Task: find the strain along [010] under uniaxial stress that brings the volume per atom of TiSi (Pnma) to 14.901 Å³ (tolerance 0.005 Å³). Method: PET-OMat-S, program: UPET 0.3.1. Only the following settings are available for calculation: -1, -0.5, 0, +0.5 and +1 %.

The search begins at +0.5 %, where the value is 14.973 Å³. The last result is too high, and stretching a crystal usually gives it more volume. Accordingly, -0.5 % is tried next. It yields 14.915 Å³.

The value moved toward the target but did not reach it. Going further, to -1 %, gives 14.889 Å³. Between -1 % and -0.5 % there is no further setting, and the target 14.901 Å³ falls between their results. Neither is within the tolerance. The best available setting is -1 %, which gives 14.889 Å³. Interpolating linearly gives an estimate of about -0.77 %.

The runs described above are listed below in the order in which they were made.

| strain (%) | volume per atom (Å³) |
|---|---|
| 0.5 | 14.973 |
| -0.5 | 14.915 |
| -1 | 14.889 |